Screening tin-doped crystals that contain indium by substitution energy

Among 12 tin-doped crystals that contain indium, one with a substitution energy of -0.40 eV is sought. The tolerance is 0.10 eV. Candidates are calculated one after the other with PBEsol in VASP. Each candidate already has a calculated distance to the site's neighbours. The values are as follows.

| candidate | crystal structure | defect | mean distance to neighbours (Å) |
|---|---|---|---|
| InBSb2 | P-4m2 | Sn-doped, cell of 32 atoms | 2.8021 |
| Y2ScInN4 | R-3m | Sn-doped, cell of 32 atoms | 2.3214 |
| InAgAu | half-Heusler | Sn-doped, cell of 24 atoms | 2.7407 |
| GaInSbAs | R3m | Sn-doped, cell of 28 atoms | 2.7784 |
| Mg2AlIn | P2/m | Sn-doped, cell of 32 atoms | 3.1792 |
| MgIn2S4 | I4_1/amd | Sn-doped, cell of 28 atoms | 2.6719 |
| GaIn3N4 | P3m1 | Sn-doped, cell of 32 atoms | 2.1400 |
| GaIn5N6 | P31m | Sn-doped, cell of 36 atoms | 2.1127 |
| Al3In3AsP5 | P3m1 | Sn-doped, cell of 48 atoms | 2.5806 |
| AlIn2N3 | P3m1 | Sn-doped, cell of 36 atoms | 2.1835 |
| GaInP2 | R3m | Sn-doped, cell of 32 atoms | 2.5323 |
| GaIn2P3 | P3m1 | Sn-doped, cell of 24 atoms | 2.5383 |

Earlier results cover tin-doped crystals that contain indium. In them, a lower substitution energy usually accompanies a larger distance to the site's neighbours. That trend guides which candidate comes next. The opening candidate is Sn-doped GaInSbAs, with a result of 0.45 eV. That is too high. The next candidate has a larger distance to the site's neighbours. It is Sn-doped InBSb2, with a distance to the site's neighbours of 2.8021 Å. It gives 0.50 eV. Against the rule of thumb, Sn-doped InBSb2 moved the value away from the target. The distance to the site's neighbours does not settle everything. The search carries on. To bring the value down, the search moved to a larger distance to the site's neighbours: Sn-doped Mg2AlIn, with 3.1792 Å, gave -0.45 eV. It matches the target of -0.40 eV. The search stops after three runs.